# Finding the share of Cd replaced by Zn that gives CdTe (rock salt) the wanted lattice parameter a

Here the target is a lattice parameter a of 5.652 Å for CdTe (rock salt), within 0.020 Å, and the quantity we vary is the share of Cd replaced by Zn. Calculations are done with PBEsol in GPAW. Keep in mind that calculations are available only at 0, 25, 50, 75 and 100 %, so the answer has to be one of these settings.

The calculation at 75 % comes out at 5.746 Å. This is too high, and one run does not tell us which way to go. A second run at 100 % gives 5.648 Å. The target is met within the tolerance, and the search is complete. If we interpolate between the runs, we expect precisely 5.652 Å at about 99.0 %.